Our task is to find, among 9 crystals that contain niobium, a crystal whose volume per atom equals 12.238 Å³ within 0.300 Å³. Calculations with LDA in SIESTA are carried out for one candidate at a time. We have at our disposal the mean atomic mass of each candidate, listed in the table below.

| candidate | structure | mean atomic mass (u) |
|---|---|---|
| NbMo3 | R-3m | 95 |
| NbMoSe2S2 | P3m1 | 68 |
| KCaNbWO6 | F-43m | 45 |
| NbW | R-3m | 138 |
| NaNbAg2Te4 | I-42m | 105 |
| NbCo2Rh | P4/mmm | 78 |
| Ta3NbV2N6 | P3 | 68 |
| NbRu | CsCl type | 97 |
| NbW2MoSe5S3 | Pm | 87 |

Earlier results for crystals that contain niobium show that those with a higher mean atomic mass mostly have a larger volume per atom as well. This guides the choice of the next candidate.

1. For NbW, the first candidate, the volume per atom is found to be 16.668 Å³.
2. The result exceeds the target. We therefore turn to NaNbAg2Te4, whose mean atomic mass is lower at 105 u, and obtain 32.470 Å³.
3. The result for NaNbAg2Te4 has moved away from the target, contrary to the rule of thumb. Evidently the mean atomic mass is not all that determines the outcome. The search continues. As the result is too high, we proceed to KCaNbWO6, whose mean atomic mass of 45 u is lower. The calculation gives 12.066 Å³.

This meets the requirement, and the search is complete after three runs.